## Targeting a given maximum atomic spin moment within films with (010) faces

The candidates are 13 films with (010) faces, and the target is a maximum atomic spin moment of 1.463 μB, within 0.100 μB. Calculations with PBE in the unnamed plane-wave code treat them one at a time.

Earlier calculations give the mean nearest-neighbour distance of each candidate, listed in the table below.

```
candidate,crystal structure,film,mean nearest-neighbour distance (Å)
MnCuAs(010),Pnma,5.5 Å,2.43
LiLa2RuO6(010),P2_1/c,8.7 Å,2.02
CrSb2(010),Pnnm,10.3 Å,2.74
Fe5Co(010),Cmmm,4.0 Å,2.41
MnFe2Co(010),Imm2,4.0 Å,2.38
Fe3CoNiPd(010),Amm2,3.7 Å,2.43
Mn2WB4(010),Immm,4.6 Å,1.95
KEuAl2Au2(010),Cm,7.3 Å,2.80
TiAl2CoPt2(010),Amm2,3.9 Å,2.36
TiNi4Si2Ge(010),–,"12 Å, Ti at the surface",2.34
La2NiSnO6(010),P2_1/c,8.7 Å,2.10
Mg3Zn4Cu2O9(010),–,"15 Å, Cu at the surface",1.95
Fe6CoPd(010),–,"8 Å, Pd at the surface",2.43
```

Among films with (010) faces, a larger mean nearest-neighbour distance mostly goes with a larger maximum atomic spin moment, according to earlier results. The search uses this trend to pick the next candidate. For Fe3CoNiPd(010), the first candidate, the result is 2.977 μB. The next candidate, La2NiSnO6(010), has a smaller mean nearest-neighbour distance of 2.10 Å, chosen because the last result was too high. Its result is 1.530 μB. This is the crystal that matches 1.463 μB, found after two runs.